Task: find which of 13 crystals that contain lanthanum has a bulk modulus of 93.0 GPa, within 7.0 GPa. The bulk modulus is calculated for one candidate at a time, with r2SCAN in VASP 6.6.1.

Formation energy for each candidate, known from earlier calculations:

```
candidate                  formation energy (eV/atom)
LaAs (rock salt)                               -1.860
LaYSi2O7 (C2)                                  -3.522
LaGa3 (Cu3Au type)                             -0.478
LaPtSb (half-Heusler)                          -1.314
LaAlO3 (cubic perovskite)                      -3.685
LaNbSiGeO8 (I-4m2)                             -2.754
LaAlPbO4 (I4mm)                                -2.866
LaMg3 (Fm-3m)                                  -0.155
La3Pb (Cu3Au type)                             -0.494
LaScAl4 (F-43m)                                -0.476
LaGe3 (Cu3Au type)                             -0.387
LaO (rock salt)                                -3.121
ThLaRu6B4 (P6/mmm)                             -0.502
```

Guide for the choice: among crystals that contain lanthanum, a higher formation energy has mostly come with a lower bulk modulus in earlier results.

First candidate: La3Pb. Its bulk modulus is 42.5 GPa. The value falls short. A crystal with a lower formation energy should help. LaPtSb, at -1.314 eV/atom, gives 92.8 GPa. This is the crystal in question, and the search is done.